Finding the biaxial strain in the (111) plane that gives ScGa3 (Cu3Au type) a chosen maximum zone-centre phonon frequency without LO shift

At which biaxial strain in the (111) plane does the maximum zone-centre phonon frequency without LO shift of ScGa3 (Cu3Au type) come to 263.1 cm⁻¹, within 1.0 cm⁻¹? The following runs with PET-OMAD-S in UPET settle this. Calculations are available only at the following settings: -2.25, -1.5, -0.75 and 0 %.

Our first setting is 0 %. The result is 245.6 cm⁻¹. With the first result too low and the first setting already at the edge of the range, there is only one direction left to search. Running -0.75 % next gives 253.2 cm⁻¹. A straight line through the last two runs reaches the target at about -1.73 %. The nearest setting available is -1.5 %, which gives 263.4 cm⁻¹. With that, the target is reached within the tolerance and the workflow stops.